This section searches 11 crystals that contain gallium for a formation energy of −0.558 eV/atom ± 0.080 eV/atom. Calculations use r2SCAN+D3(BJ) in the unnamed plane-wave code, one candidate at a time.

Table: mean nearest-neighbour distance per candidate, from earlier calculations.

```
candidate      structure  mean nearest-neighbour distance (Å)
Ga4TeSeS2           P3m1                                2.428
GaInCu2O4          P-3m1                                1.897
ScZn2Ga3O8          R-3m                                1.983
Ga2TeSe            P-6m2                                2.496
LaGaO3              Imma                                2.054
GaInO3               R32                                2.021
Ga2SbBr               Cm                                2.580
AlGa3GeSb2Te          Cm                                2.521
AlGa2Tl3TeSe5         Cm                                2.508
Ga2CdPb2            Cmmm                                2.876
Ga2TeSe2            R-3m                                2.586
```

In earlier results for crystals that contain gallium, mean nearest-neighbour distance and formation energy mostly rise together: a larger mean nearest-neighbour distance means a higher formation energy. This informs which candidate is tried.

Candidate 1: LaGaO3, result −3.022 eV/atom. Below target. A candidate with a larger mean nearest-neighbour distance is taken: Ga2CdPb2, mean nearest-neighbour distance = 2.876 Å, giving 0.198 eV/atom. A straight line through the last two results puts the target at a mean nearest-neighbour distance of about 2.683 Å. Of the candidates left, Ga2TeSe2 comes nearest, at 2.586 Å, and it gives −0.415 eV/atom. Fitting a straight line to the last two points gives a mean nearest-neighbour distance of about 2.518 Å. AlGa3GeSb2Te, at 2.521 Å, is the nearest match left. It yields −0.217 eV/atom. With AlGa3GeSb2Te, the search moved away from the target, showing that mean nearest-neighbour distance is not all that counts. Since the value is above the target, Ga4TeSeS2 is chosen for its smaller mean nearest-neighbour distance (2.428 Å). Result: −0.638 eV/atom. This crystal fits the search, which ends after five runs.